This search covers 10 single layers and targets an electron affinity of 2.54 eV within 0.10 eV. The electron affinity is calculated for each candidate in turn, with MS2 in GPAW 26.7.0.

We start from the band gap of the candidates, as found in earlier calculations.

| candidate | band gap (eV) |
|---|---|
| PtTe2 | 0.7 |
| MoTe2 | 1.2 |
| MoS2 | 1.7 |
| PbS | 1.8 |
| PtSe2 | 1.5 |
| BN | 4.9 |
| PtS2 | 2.1 |
| HfSeS | 1.0 |
| ZrS2 | 1.5 |
| GaN | 2.2 |

We are guided by a trend from earlier results for single layers: a larger band gap mostly comes with a smaller electron affinity. The first candidate is MoS2, with an electron affinity of 4.42 eV. To bring the value down, the search moves to a larger band gap and takes GaN (2.2 eV), which gives 3.32 eV. The result is above the target. Next is BN, with a larger band gap of 4.9 eV, giving 0.97 eV. We stop the search after three runs. Our results indicate a band gap in the range from 2.2 eV to 4.9 eV for the wanted crystal, aiming at 2.54 eV. None of the candidates not yet tried falls within this window. GaN's result, 3.32 eV, came closest.